Which of 13 crystals of space group P6_3/mmc has a density of 22.0 g/cm³, within 0.3 g/cm³? We calculate the density with PBE in the unnamed code, one candidate at a time.

We already know the mean atomic mass of all candidates. They are listed below.

```
candidate  mean atomic mass (u)
Zn4GaInO7                 42.93
ScTl3C3                   99.16
Na2InPb                   92.00
Ir                       192.22
SrPtAs                   119.21
Mg3Al                     24.97
AgBiO2                    87.21
TaCo2                     99.61
Hf3Si2                   118.33
GaInS3                    56.14
CoAgO2                    49.70
GaInTe3                  113.47
Hf3C2                    111.90
```

Earlier results for crystals of space group P6_3/mmc show that those with a higher mean atomic mass mostly have a higher density. We use this to guide the choice.

Our first run is for AgBiO2, which gives 7.6 g/cm³. We need a higher result, which points to a higher mean atomic mass. Ir, with 192.22 u, gives 22.0 g/cm³. This is within the tolerance, so this crystal is the one we were looking for.